Finding the biaxial strain in the (0001) plane that gives SiC (P3m1) a chosen maximum zone-centre phonon frequency without LO shift

The question is this. At what biaxial strain in the (0001) plane does the maximum zone-centre phonon frequency without LO shift of SiC (P3m1) reach 911.6 cm⁻¹, within 2.0 cm⁻¹? We answer it with PBE calculations in VASP. Calculations can be run at -1.5, -0.75, 0, +0.75 and +1.5 %, and at no other setting.

We start at 0 %. The result is 908.4 cm⁻¹.

The result lies below the target, and one run gives no direction. So we also run at -0.75 %, which gives 915.9 cm⁻¹. We stop here with no setting found. Between the neighbours -0.75 % and 0 %, the results straddle 911.6 cm⁻¹. Neither is within the tolerance. 0 % is nearest, giving 908.4 cm⁻¹. A straight line through both results hits the target at around -0.32 %.